**Finding the biaxial strain in the (001) plane that gives LiInO2 (I4_1/amd) a target strain normal to the plane**

At which biaxial strain in the (001) plane does the strain normal to the plane of LiInO2 (I4_1/amd) come to −3.9 %, within 0.5 %? To answer this, PBEsol calculations are run in ABINIT 10.8.3 at several settings. No run can be made at settings other than -3, -1.5, +1.5 and +3 %.

The first run, at −3 %, gives 6.5 %. A result that is too high can be corrected with a known relation, namely that a crystal that is stretched in a plane usually gets thinner across it. Following it, the search continues at −1.5 %, which gives 2.8 %. From the last two runs, a linear estimate puts the target at about +1.2 %. The run is made at +1.5 %, the nearest available setting, and gives −2.2 %. The last two results define a straight line that reaches the target at about +2.5 %. Since the closest setting available is +3 %, the next run uses it and gives −4.0 %. With this result inside the tolerance, the workflow stops, having used four runs in total.